### Phosphorus-doped crystals: locating a crystal with a prescribed substitution energy

We searched 16 phosphorus-doped crystals for a crystal whose substitution energy equals 7.083 eV to within 0.300 eV, calculating one candidate at a time with MACE-MPA-0+D3(BJ) in MACE. Values of the change in volume per atom from earlier calculations are given for all candidates in the table that follows.

| candidate | crystal structure | defect | change in volume (%) |
|---|---|---|---|
| AlSb | zinc blende | P-doped, cell of 32 atoms | -2.344 |
| MgO | I4/mmm | P-doped, +0.8% biaxial strain in the (001) plane, cell of 54 atoms | 1.642 |
| Hg2TeS | P-4m2 | P-doped, −0.5% biaxial strain in the (001) plane, cell of 32 atoms | -0.256 |
| GaSe | R3m | P-doped, +2% biaxial strain in the (0001) plane, cell of 28 atoms | -0.517 |
| In2CdSe4 | P-42m | P-doped, cell of 28 atoms | -1.211 |
| WSnSeS3 | P3m1 | P-doped, cell of 24 atoms | -2.650 |
| AlSe | P-6m2 | P-doped, cell of 32 atoms | -0.219 |
| Ba2LaNbO6 | C2/m | P-doped, cell of 40 atoms | 2.782 |
| HfTi3O8 | C222 | P-doped, cell of 36 atoms | 1.985 |
| HfTiO4 | P2_1/m | P-doped, cell of 48 atoms | 2.361 |
| Hf4TeSe7 | Pm | P-doped, cell of 24 atoms | -0.844 |
| W3MoS8 | P-6m2 | P-doped, cell of 36 atoms | -0.412 |
| Ga4Te3S | P3m1 | P-doped, cell of 32 atoms | 0.027 |
| Ga2In2Se3S | P3m1 | P-doped, cell of 32 atoms | -0.311 |
| Ga3InTeSe3 | P3m1 | P-doped, cell of 32 atoms | -0.310 |
| ZnHg3Se2S2 | Pmm2 | P-doped, cell of 32 atoms | -0.147 |

Earlier results for phosphorus-doped crystals showed that those with a larger change in volume per atom mostly had a higher substitution energy. This guided the choice of candidates.

1. Starting with P-doped AlSe, we obtained 1.265 eV.
2. As the last result was too low, the search moved to a larger change in volume per atom and took P-doped HfTiO4 (2.361 %), giving 6.798 eV.

With this result, the crystal that was looked for had been found.